At which strain along [100] under uniaxial stress does the density of Zr2HfTiO8 (I-42m) come to 6.786 g/cm³, within 0.010 g/cm³? To answer this, PBEsol calculations are run in VASP at several settings. No run can be made at settings other than -3, -1.5, 0, +1.5 and +3 %.

The search starts at 0 %, where the result is 6.859 g/cm³. So far the value is too high. It is known that stretching a crystal usually lowers its density, and this points to +3 % as the next setting. The run there returns 6.755 g/cm³.

A linear estimate from the last two results places the target near +2.1 %. The next run is therefore at +1.5 %, the closest setting available, and it gives 6.809 g/cm³. At this point the search stops with no match. The results for +1.5 % and +3 % enclose the target of 6.786 g/cm³, but both lie outside the tolerance, and no setting exists between them. The closest result belongs to +1.5 %, which gives 6.809 g/cm³. A straight line through the two results meets the target at about +2.1 %.

The table below lists every run described above, in the order in which it was made.

```
strain (%)  density (g/cm³)
0                     6.859
3                     6.755
1.5                   6.809
```